Using the thickness of a film with (100) faces to reach a given mean nearest-neighbour distance for Zr4CuAg (C2/m)

At what thickness of a film with (100) faces does the mean nearest-neighbour distance of Zr4CuAg (C2/m) reach 2.7908 Å, to within 0.0030 Å? We answer this with calculations using PBEsol in VASP 6.6.1. The runs are restricted to 5.7, 11.4, 17.1 and 22.7 Å, and no other settings can be used.

At 17.1 Å, the first calculation gives 2.8438 Å. The value is too high. A second run, at 5.7 Å, is needed to see which direction helps, and it gives 2.7902 Å. This result is close enough to the target, so no further runs are needed.